At what pressure does the mean nearest-neighbour distance of AlAgTe2 (Amm2) reach 2.7452 Å, within 0.0007 Å? We answer this with LDA calculations in CP2K. Keep the available settings in mind. They are 0, 0.5, 1 and 2 GPa, and nothing in between.

The first try is at 1 GPa, and it gives 2.7418 Å. With the value too low, we look to what we know: pressure usually brings the atoms closer together. This points to 0 GPa, which gives 2.7494 Å.

Using a straight line through the last two runs, we expect the target near 0.55 GPa. The closest setting is 0.5 GPa, and it gives 2.7456 Å. Good, that is within the tolerance. No more runs are needed.